Selecting from films that contain magnesium a crystal with a required surface energy

Which of 10 films that contain magnesium has a surface energy of 1.389 J/m², within 0.040 J/m²? To find out, the surface energy was calculated for one candidate after another with LDA in SIESTA 5.4.2.

For each of the candidates, the mean nearest-neighbour distance is known from previous calculations. These values are given below.

| candidate | crystal structure | film | mean nearest-neighbour distance (Å) |
|---|---|---|---|
| MgGeO3(001) | Pnma | 7.4 Å | 1.90 |
| MgGeAs2(110) | I-42d | 8.4 Å | 2.45 |
| MgF2(001) | rutile | 13.8 Å | 1.93 |
| MgCdTe2(11-20) | P3m1 | 6.9 Å | 2.75 |
| CaMgS2(10-10) | R-3m | 5.6 Å | 2.53 |
| MgPbTeSe(11-20) | R3m | 6.4 Å | 2.74 |
| MgAu(110) | CsCl type | 6.9 Å | 2.76 |
| MgZnO2(010) | Cm | 6.5 Å | 1.90 |
| MgZnSe2(10-10) | P6_3mc | 7.2 Å | 2.43 |
| MgSnCS(11-20) | R3m | 3.8 Å | 2.14 |

Earlier results for films that contain magnesium show that those with a larger mean nearest-neighbour distance mostly have a lower surface energy, and this was used to guide the choice of candidates.

I began with MgZnO2(010), which gives 1.616 J/m².

Since the result is too high, I moved to MgSnCS(11-20), whose mean nearest-neighbour distance is larger at 2.14 Å, and this gives 0.671 J/m².

Based on a straight line through the last two results, the mean nearest-neighbour distance needed is about 1.96 Å. The closest remaining candidate is MgF2(001) (1.93 Å), giving 1.387 J/m².

As this falls within the tolerance, this crystal is the one sought, and no further crystals were examined.